## Determination of the share of Se replaced by N at which ScSe (rock salt) attains a specified Young's modulus

The Young's modulus of ScSe (rock salt) is to be brought to 157.2 GPa, within 10.0 GPa, by adjusting the share of Se replaced by N. Each run is a PET-OMAD-S calculation in UPET. Runs can be performed only at 0, 25, 75 and 100 %.

The search begins at 100 %, which gives 379.6 GPa. At the extreme setting used first, the value was too high. This leaves only the settings on one side to be tried. The run at 75 % gives 285.5 GPa.

The straight line through the two most recent results meets the target at about 41 %. The nearest possible setting is 25 %, and it gives 150.4 GPa. This falls within the tolerance of the target, so the search ends.

Table of runs, in order of execution:

```
share replaced (%)	Young's modulus (GPa)
100	379.6
75	285.5
25	150.4
```